Hg4TeSeS2 (Cm): reaching a set electron affinity by adjusting thickness of a film with (010) faces

For Hg4TeSeS2 (Cm), I want to know at which thickness of a film with (010) faces the electron affinity equals 4.66 eV to within 0.04 eV. I run SIESTA 5.4.2 with LDA at a series of settings to find out. For the structures I used geometries previously relaxed with PBEsol. Runs are possible only at 4.3, 6.5, 8.6 and 10.8 Å, so the answer has to come from these settings.

At 4.3 Å I get 3.84 eV.

First run: extreme setting, value too low. Remaining settings lie on one side. Run at 6.5 Å gives 4.23 eV.

The change was in the right direction but too small. At 8.6 Å, further along, the result is 4.46 eV.

I kept going in the same direction, to 10.8 Å, since the last step was not large enough. This gave 4.64 eV.

This result lies within the tolerance, and I ended the search at this point.